Which of 12 copper-doped crystals has a substitution energy of 2.9 eV, within 0.2 eV? The substitution energy is calculated for one candidate at a time with PBE in VASP 6.6.1. Known from earlier work, the distance to the site's neighbours of each candidate is shown below.

| candidate | crystal structure | defect | mean distance to neighbours (Å) |
|---|---|---|---|
| ZnF2 | rutile | Cu-doped, cell of 24 atoms | 2.07 |
| CoCO3 | R-3c | Cu-doped, cell of 40 atoms | 2.17 |
| Mg2TiGeO6 | R3 | Cu-doped, cell of 40 atoms | 2.14 |
| Ni | fcc | Cu-doped, cell of 27 atoms | 2.50 |
| MgGa2O4 | spinel | Cu-doped, cell of 28 atoms | 2.00 |
| Co2NiSiGe | P-6m2 | Cu-doped, +1.5% biaxial strain in the (0001) plane, cell of 30 atoms | 2.45 |
| ZnCdSe2 | R3m | Cu-doped, cell of 28 atoms | 2.47 |
| MgHf2IN3 | P4/mmm | Cu-doped, cell of 28 atoms | 2.31 |
| ZnAl3 | Cu3Au type | Cu-doped, cell of 32 atoms | 2.79 |
| LiAg | R-3m | Cu-doped, cell of 32 atoms | 2.80 |
| Zn2SiSnO6 | R3 | Cu-doped, cell of 40 atoms | 2.16 |
| MgZnSe2 | P6_3mc | Cu-doped, +1.2% biaxial strain in the (0001) plane, cell of 32 atoms | 2.46 |

Within copper-doped crystals, earlier results link a larger distance to the site's neighbours to a lower substitution energy in most cases. This points the search to the next candidate.

1. First comes Cu-doped Mg2TiGeO6, whose substitution energy is 5.2 eV.
2. Since the value exceeds the target, Cu-doped ZnCdSe2 follows, with a larger distance to the site's neighbours of 2.47 Å. It yields 1.6 eV.
3. A straight line through the last two results puts the target at a distance to the site's neighbours of about 2.35 Å. Of the remaining candidates, Cu-doped MgHf2IN3 comes nearest, with 2.31 Å, and it gives 2.7 eV.

The search ends with Cu-doped MgHf2IN3: its value of 2.7 eV meets the target.